## Which of the crystals that contain phosphorus reaches a given basal-plane lattice thermal conductivity at 300 K

Which of 13 crystals that contain phosphorus has a basal-plane lattice thermal conductivity at 300 K of 43.75 W/(m K), within 1.00 W/(m K)? This is answered by calculating the basal-plane lattice thermal conductivity at 300 K of one candidate at a time, with PBEsol in VASP.

Listed below is the transverse speed of sound for each candidate, known from calculations carried out earlier.

| candidate | transverse speed of sound (km/s) |
|---|---|
| GaAlP2 (I-42d) | 3.890 |
| CdGeP2 (I-42d) | 2.826 |
| Ga3As2P (I-4m2) | 3.059 |
| AlGa2InP4 (P-4m2) | 3.375 |
| GaB2P3 (I-4m2) | 5.280 |
| Al3SbP2 (P3m1) | 3.431 |
| Al6P5N (P31m) | 4.442 |
| Al2GaIn2P5 (R3m) | 3.261 |
| InP (P4_2/mnm) | 2.165 |
| Al2GaAs2P (P3m1) | 3.345 |
| GaIn2AsP2 (I-4m2) | 2.636 |
| InSiP (R3m) | 3.098 |
| CaZn2P2 (P-3m1) | 3.413 |

The choice of candidates is guided by earlier results for crystals that contain phosphorus. In these, a higher transverse speed of sound has mostly come with a higher basal-plane lattice thermal conductivity at 300 K.

First, AlGa2InP4 is calculated. Its basal-plane lattice thermal conductivity at 300 K is 35.66 W/(m K).

The last result is too low, so a crystal with a higher transverse speed of sound is next: GaAlP2, whose transverse speed of sound is 3.890 km/s. It gives 40.14 W/(m K).

By a linear estimate from the last two results, the target corresponds to a transverse speed of sound near 4.305 km/s. The closest remaining candidate is Al6P5N (4.442 km/s), which yields 43.48 W/(m K).

It matches the target of 43.75 W/(m K), so the search ends here.